This search goes through 14 crystals that contain lanthanum to find one with a minimum direct gap of 4.8 eV, within 0.1 eV. Candidates are calculated one by one with PBE, using VASP 6.6.1.

Each candidate's formation energy is known from earlier calculations. The values are:

```
candidate            formation energy (eV/atom)
La2AlGaO6 (R-3)                         -2.9935
LiLaSn2O6 (P4/mmm)                      -2.0289
La3Ge2N3O4 (Immm)                       -1.7716
NaSrLaWO6 (F-43m)                       -2.5802
NaLaZr2O6 (P4/mmm)                      -3.1727
LaMg2NbO6 (C2/m)                        -2.7997
LiLaZrTiO6 (P2/m)                       -3.0675
LaLuSO2 (P3m1)                          -2.7784
LaYGa2O6 (P-3m1)                        -2.6541
LaOF (half-Heusler)                     -3.8275
LaSeBr (Pnma)                           -1.9987
Ba2LaNbO6 (Amm2)                        -2.9470
LaSc2BiO6 (P-3m1)                       -2.8853
LaScO3 (P2_1/m)                         -3.4856
```

To decide which candidate to try, we use what is known about crystals that contain lanthanum. Earlier results show that those with a higher formation energy mostly have a smaller minimum direct gap.

The first candidate is NaLaZr2O6. Its minimum direct gap comes out as 3.4 eV. This is too low, so the next candidate should have a lower formation energy. We take LaOF, whose formation energy is -3.8275 eV/atom. It gives 4.9 eV. The value is within the tolerance. This crystal is therefore the one sought, and the search ends after two runs.